The target is a mean nearest-neighbour distance of 2.5055 Å, within 0.0400 Å, among 14 crystals that contain indium. Each candidate is calculated separately with PBE in GPAW.

For all candidates the mean atomic mass is known beforehand:

```
candidate,structure,mean atomic mass (u)
InTe,NiAs type,121
InTlBi2,P3m1,184
In3Cu5O4,C2,61
InTlSeS,P4/mmm,108
InAuSe,P4/mmm,130
In2AsP,P2_13,84
InBSb2,Cm,92
AlIn2B5N8,P3m1,26
In2PN,P-4m2,69
Al2In3As4P,Cm,73
InBN2,R-3m,38
TaInSn2O6,P4/mmm,63
ZnInNiAs,P3m1,78
In2Pt,antifluorite,142
```

Among crystals that contain indium, a higher mean atomic mass mostly goes with a larger mean nearest-neighbour distance, according to earlier results. The search uses this.

The search starts with InTlBi2: 2.9805 Å. The value is too high, so In2Pt is tried next for its lower mean atomic mass of 142 u. It gives 2.7974 Å. Through the last two results, a straight line meets the target near a mean atomic mass of 75 u. Al2In3As4P, with 73 u, is closest of those left and gives 2.5009 Å. Being close enough to 2.5055 Å, this crystal ends the search.